The question here is which of 10 crystals of space group I-4m2 has an elastic constant C33 of 99.96 GPa, within 2.00 GPa, where the elastic constant C33 is calculated with GFN1-xTB in tblite one candidate at a time. Below is the mean nearest-neighbour distance of every candidate as obtained in earlier calculations.

| candidate | mean nearest-neighbour distance (Å) |
|---|---|
| TaSi4Ge5 | 2.4396 |
| Al5SbAs2P2 | 2.4021 |
| AlIn2AsP2 | 2.4887 |
| Ga3As2P | 2.4714 |
| Si4GeC5 | 1.9441 |
| Be4CdTe5 | 2.4489 |
| Al2GaAs3 | 2.4313 |
| AlGa2In2P5 | 2.4670 |
| Ga2InAs3 | 2.4904 |
| Al5AsP4 | 2.3985 |

Earlier results for crystals of space group I-4m2 show that those with a larger mean nearest-neighbour distance mostly have a lower elastic constant C33, and this guides which candidate to try next.

1. The first candidate is Si4GeC5, and its elastic constant C33 comes out as 319.54 GPa.
2. That is too high, so a crystal with a larger mean nearest-neighbour distance is next: Be4CdTe5, whose mean nearest-neighbour distance is 2.4489 Å. It gives 118.55 GPa.
3. Because the result is too high, we choose Ga2InAs3 next, whose mean nearest-neighbour distance of 2.4904 Å is larger. Its value is 83.02 GPa.
4. A linear estimate based on the last two results points to a mean nearest-neighbour distance of about 2.4706 Å. Among the candidates still open, Ga3As2P (2.4714 Å) is nearest, giving 90.09 GPa.
5. Because the result is too low, we choose AlGa2In2P5 next, whose mean nearest-neighbour distance of 2.4670 Å is smaller. Its value is 101.88 GPa.

This is the crystal we were looking for, so the search ends here, after five runs.